Among 17 crystals that contain nitrogen, we want the one that reaches a shear modulus of 158.3 GPa, within 5.0 GPa. We compute the shear modulus with PET-MAD-S 1.6 in UPET, one crystal after another. The table below collects the formation energy of each candidate, as earlier calculations give it.

<table>
<tr><th>candidate</th><th>formation energy (eV/atom)</th></tr>
<tr><td>Al2In4As3N3 (P3m1)</td><td>-0.20</td></tr>
<tr><td>Hf3C2N (I4/mmm)</td><td>-1.45</td></tr>
<tr><td>ZrHf5AlGaN2 (Cm)</td><td>-1.09</td></tr>
<tr><td>GaN (zinc blende)</td><td>-0.67</td></tr>
<tr><td>Zr4Hf3C2N5 (I4mm)</td><td>-1.73</td></tr>
<tr><td>GaIn2N3 (P3m1)</td><td>-0.23</td></tr>
<tr><td>Zr4C3N (Pm-3m)</td><td>-1.33</td></tr>
<tr><td>Al2GaP2N (P3m1)</td><td>-0.58</td></tr>
<tr><td>MgZrN2 (P3m1)</td><td>-1.55</td></tr>
<tr><td>VWN (Cm)</td><td>-0.63</td></tr>
<tr><td>YAlN2 (P4/mmm)</td><td>-1.24</td></tr>
<tr><td>Y2ScInN4 (Cm)</td><td>-1.52</td></tr>
<tr><td>NbMo2N3 (P6_3/mmc)</td><td>-0.73</td></tr>
<tr><td>MgHf3N4 (Pm-3m)</td><td>-1.83</td></tr>
<tr><td>TiNb5N6 (P-6m2)</td><td>-1.44</td></tr>
<tr><td>Ga2PN (Pmc2_1)</td><td>-0.41</td></tr>
<tr><td>Ti2MoN3 (P-3m1)</td><td>-1.41</td></tr>
</table>

We lean on a trend from earlier results. In crystals that contain nitrogen, the ones with a higher formation energy mostly show a lower shear modulus, and that tells us where to look.

Our first calculation, for TiNb5N6, gives a shear modulus of 184.4 GPa. That lands too high. We choose YAlN2, which has a higher formation energy of -1.24 eV/atom, and get 139.4 GPa. The linear estimate from our last two results points to a formation energy of about -1.32 eV/atom. We take Zr4C3N, nearest at -1.33 eV/atom, and get 161.6 GPa. This crystal fits 158.3 GPa, and the search ends here after three runs.